Choosing the pressure that gives CrWO6 (P4/nmm) a target lattice parameter c

Let us find the pressure at which CrWO6 (P4/nmm) reaches a lattice parameter c of 7.6714 Å, to within 0.0500 Å. We try settings one at a time, calculating each with VASP 6.6.1 at the r2SCAN level. For this exercise, a calculation can be done at 0, 5, 10 and 15 GPa, but not in between or beyond these values.

The first run, at 0 GPa, gives 8.6819 Å. So far the result is too high. Here it helps that pressure usually shortens the lattice parameters. Following that, we move to 10 GPa, which gives 7.7893 Å. The last step went the right way but not far enough, so we go further to 15 GPa. This gives 7.6581 Å. This meets the target of 7.6714 Å within the tolerance, which took three runs in all. If we interpolate between the runs, the value 7.6714 Å itself lies at about 14.49 GPa.